Which of 11 crystals of space group P4/mmm has a transverse speed of sound of 2.424 km/s, within 0.080 km/s? Calculations in UPET with PET-MAD-S 1.6 answer this, one candidate after another.

Before the search, the mean atomic mass is known for all candidates. Here are the values.

| candidate | mean atomic mass (u) |
|---|---|
| Cs2GeSnCl6 | 67 |
| LaSc2S4Cl | 49 |
| HfTiN2 | 64 |
| LaPt2Sn | 162 |
| ZnSnTeSe | 98 |
| Ba2SbI | 131 |
| TaW2Mo3 | 139 |
| GeSnS2 | 64 |
| ScInN2 | 47 |
| BaAl4Si3 | 41 |
| CdSnTeS | 98 |

For crystals of space group P4/mmm, earlier results link mean atomic mass and transverse speed of sound. When the mean atomic mass is higher, the transverse speed of sound is mostly lower. This guides the search. The search begins with ScInN2, which gives 4.390 km/s. The value is too high. We therefore choose a crystal with a higher mean atomic mass. That crystal is Ba2SbI, with 131 u. It gives 1.756 km/s. Since the result is too low, the next candidate has a lower mean atomic mass. It is ZnSnTeSe, whose mean atomic mass is 98 u. The calculation gives 2.147 km/s. The last two results define a straight line. That line reaches the target at a mean atomic mass of about 75 u. Of the candidates left, Cs2GeSnCl6 is nearest (67 u). It yields 1.914 km/s. Against the rule of thumb, Cs2GeSnCl6 moved the value away from the target. The mean atomic mass is therefore not the only thing that matters. The search proceeds. Since the result is too low, the next candidate has a lower mean atomic mass. It is LaSc2S4Cl, whose mean atomic mass is 49 u. The calculation gives 2.415 km/s. The value meets the target of 2.424 km/s. The search ends with this crystal.